Among 13 crystals that contain magnesium, one with a formation energy of -1.60 eV/atom, within 0.10 eV/atom, is sought. Calculations with PBEsol in VASP are run one candidate at a time.

For each candidate, earlier calculations provide the volume per atom. These values are given in the table.

```
candidate	volume per atom (Å³)
MgCd2Hg3Te6 (P3m1)	34.288
Mg2ZnCdTeSO2 (Pm)	18.520
MgHf2Nb (Pmm2)	20.113
MgGeO3 (R-3)	9.778
Mg3ZnS4 (C2/m)	16.993
Mg2ZnO3 (P6_3mc)	11.858
LaMg4Si3 (P4/mmm)	21.005
Mg5Cd3S8 (P-42m)	23.333
KMgScN2 (P-4m2)	18.895
MgZnTl2H6 (Fm-3m)	11.922
MgZn2SnO4 (Cm)	13.075
CaMg9FeCo (P-6m2)	20.879
Na2MgF4 (I4/mmm)	12.556
```

For crystals that contain magnesium, earlier results link the volume per atom and the formation energy. A larger volume per atom mostly means a higher formation energy. The choice of candidates follows this rule.

For Mg3ZnS4, the first candidate, the calculated formation energy is -1.24 eV/atom. This is too high, so the next candidate has a smaller volume per atom: MgZn2SnO4, with 13.075 Å³. It gives -1.60 eV/atom. The value fits the target within the tolerance. The search ends after two runs.